**Thickness of a film with (110) faces needed for a chosen surface energy in RuSi (CsCl type)**

Goal: find the thickness of a film with (110) faces that gives RuSi (CsCl type) a surface energy of 1.71 J/m², to within 0.01 J/m². Each run is a PBE calculation in GPAW 26.7.0 with local orbitals. Calculations exist for 6.2, 8.3, 10.4 and 12.5 Å and for no other settings.

Starting at 8.3 Å yields 1.67 J/m². This is too low. One run does not show which way to go, so we try 6.2 Å. It gives 1.71 J/m². That matches 1.71 J/m² within the tolerance, and the search is done.